The Poisson's ratio of ScN (rock salt) should come to 0.1919, within 0.0010. The question is which share of Sc replaced by Al achieves this. Runs with LDA in VASP are used to find out. The search is limited to 0, 50, 75 and 100 %. Runs cannot be made at any other setting.

A first calculation at 75 % gives 0.1832.

The value is too low. With only one run, the right direction is unclear. The second run, at 50 %, gives 0.1915. The result meets the target of 0.1919 within the tolerance. The search stops after two runs.